Looking among crystals of three elements for one with a given formation energy

Among 9 crystals of three elements, which one reaches a formation energy of -2.1655 eV/atom, within 0.0900 eV/atom? Candidates are calculated one by one with r2SCAN in the unnamed code.

Earlier calculations give the mean nearest-neighbour distance of every candidate, listed below.

| candidate | structure | mean nearest-neighbour distance (Å) |
|---|---|---|
| TiNbGe | P3m1 | 2.733 |
| Al3AsP2 | P-4m2 | 2.392 |
| CaZnO2 | P-6m2 | 2.167 |
| In2Ni3Sn | P6/mmm | 2.609 |
| In2NiAg | F-43m | 2.856 |
| ZrGeO4 | P2_1/c | 1.919 |
| Na5LiS6 | Amm2 | 2.479 |
| ZrWN2 | P-3m1 | 2.217 |
| IrRuSi4 | P4/mmm | 2.441 |

Among crystals of three elements, a larger mean nearest-neighbour distance mostly goes with a higher formation energy, at least in earlier results. That is a useful guide here.

1. Starting with In2NiAg, the result is 0.2049 eV/atom.
2. With the last result too high, CaZnO2 follows (mean nearest-neighbour distance 2.167 Å, which is smaller), and it gives -2.2109 eV/atom.

Close enough: this is the crystal that was wanted.